For NbB2 (P6/mmm), we vary the pressure until the change in volume per atom matches -0.7 % to within 0.1 %, calculated with LDA in GPAW 26.7.0. The accessible settings are restricted to 2, 4, 6 and 8 GPa.

At 8 GPa, the initial calculation yields -2.4 %. The opening run at the edge of the range produced a value that is too low. With one side excluded, the search continues at 6 GPa, which yields -1.8 %.

A linear estimate from the last two points places the target near 2.3 GPa. We run the closest setting, 2 GPa, and obtain -0.6 %. This lies within the tolerance, and the search ends after three runs.

The runs, in the order carried out, are collected in the following table.

```
pressure (GPa)  change in volume (%)
8                               -2.4
6                               -1.8
2                               -0.6
```